Searching over the biaxial strain in the (11-20) plane for a chosen volume per atom of LiCoO2 (R-3m)

The question is at which biaxial strain in the (11-20) plane the volume per atom of LiCoO2 (R-3m) reaches 7.86 Å³, within 0.01 Å³. I answered it with calculations using PET-MAD-S 1.6 in UPET 0.3.1. Settings other than -1.5, -1, -0.5 and 0 % could not be run, so only those values are covered.

At 0 %, the first calculation comes out at 8.00 Å³. The value so far is too high. Since stretching a crystal usually gives it more volume, the next setting to try is -1 %, which gave 7.88 Å³.

Right direction, not far enough. Going further to -1.5 % gives 7.82 Å³. Neither -1.5 % nor -1 % gets within tolerance, although 7.86 Å³ lies between their results and no setting sits between them. Best of the two is -1 % with 7.88 Å³. Linear interpolation suggests the target corresponds to about -1.17 %.

If you want to check the numbers, every run is in the table below, in the order of the steps above.

```
strain (%)  volume per atom (Å³)
0                           8.00
-1                          7.88
-1.5                        7.82
```